**Transverse strain of MnZn2Te3 (Imm2) as a function of strain along [100] under uniaxial stress: locating a target value**

For MnZn2Te3 (Imm2), the strain along [100] under uniaxial stress is sought at which the transverse strain equals -0.25 % within 0.05 %. The search uses PET-OMat-S as implemented in UPET 0.3.1. The available runs are restricted to -1.6, -0.8, +0.8 and +1.6 %.

The search begins at +1.6 %, where the value is -0.50 %. The value so far is too low. Since a crystal that is stretched in one direction usually shrinks across it, the next setting lies on the side this indicates, and -0.8 % gives 0.24 %. A straight line through the last two runs reaches the target at about +0.79 %. The nearest available setting is +0.8 %, which gives -0.25 %. With -0.25 % at +0.8 %, the target of -0.25 % is met. The search is complete after three runs.